Calculations with PBEsol in VASP are made, candidate by candidate, to find which of 11 crystals of space group C2 reaches a formation energy of -2.4464 eV/atom within 0.0800 eV/atom. Listed below is the volume per atom of every candidate, as known from earlier calculations.

```
candidate    volume per atom (Å³)
Li2Ga2SeS3                   20.5
Al3BiO6                      13.8
In2Cu2SeS3                   21.6
Ta2Pb3O8                     15.0
Li4YNbO6                     10.1
Al2CdTe2Se2                  28.6
MgIn2Se2S2                   26.3
AlGa3Cd2S8                   22.1
Al3InCd2Se8                  25.9
La3YTe4O4                    22.2
Hf2Si3Ge                     16.1
```

A trend is known from earlier results for crystals of space group C2: a larger volume per atom mostly goes with a higher formation energy. It is applied here to guide the choice.

A value of -2.0601 eV/atom is calculated for the first candidate, Ta2Pb3O8. With the result too high, Al3BiO6 is calculated next, as its volume per atom of 13.8 Å³ is smaller. The value obtained is -2.5171 eV/atom. This crystal is therefore the one sought, and the search ends after two runs.